# Exercise: the pressure that gives TaSbO5 (I4mm) a chosen minimum direct gap

At what pressure is the minimum direct gap of TaSbO5 (I4mm) equal to 1.970 eV, within 0.010 eV? We answer with PBEsol runs in VASP. A separate method, PBE, was used to relax the structures first. Runs are possible only at 0, 1.5, 3, 4.5 and 6 GPa.

The first run, at 0 GPa, gives 1.880 eV. Since the first run sat at the end of the range and came out too low, the search can move in one direction only. Step: 1.5 GPa, giving 1.945 eV. The last step went the right way but not far enough, so the next run is at 3 GPa, further on. It gives 1.996 eV. The target 1.970 eV falls between the results for the adjacent settings 1.5 GPa and 3 GPa, and neither lies within the tolerance. The closest result is 1.945 eV, for 1.5 GPa. A linear estimate gives about 2.2 GPa.